**A target mean nearest-neighbour distance among crystals that contain molybdenum**

The aim is a crystal with a mean nearest-neighbour distance of 1.907 Å, within 0.030 Å, chosen from 12 crystals that contain molybdenum. Candidates are calculated one by one with PBEsol in VASP.

For every candidate the mean atomic mass is known in advance, as the following table shows.

| candidate | structure | mean atomic mass (u) |
|---|---|---|
| CrMoO6 | Pmm2 | 30.49 |
| Ir2WMoO8 | P-1 | 66.02 |
| Zn7Mo | Fm-3m | 69.20 |
| TaWMo2C4 | P-6m2 | 75.59 |
| MoSiGe | Pnma | 65.55 |
| TiMoSi3Ge | Amm2 | 50.12 |
| HfMo4N5 | C2/m | 63.23 |
| Al2Mo | I4/mmm | 49.97 |
| Al3W2MoO12 | C2/m | 40.92 |
| Ir3Mo | P-6m2 | 168.15 |
| TiMo6 | Fmmm | 89.08 |
| AgMo2Te4 | spinel | 115.74 |

Among crystals that contain molybdenum, a higher mean atomic mass has mostly gone with a larger mean nearest-neighbour distance in earlier results, so I let that steer the search. I start with Al2Mo, whose mean nearest-neighbour distance comes out at 2.671 Å. That is too high, so I turn to a crystal with a lower mean atomic mass: CrMoO6, at 30.49 u. It gives 1.721 Å. A straight line through the last two results puts the target at a mean atomic mass of about 34.30 u. Of the crystals left, Al3W2MoO12 comes nearest, at 40.92 u, and it gives 1.896 Å. That is within the tolerance, so this is the crystal I was looking for.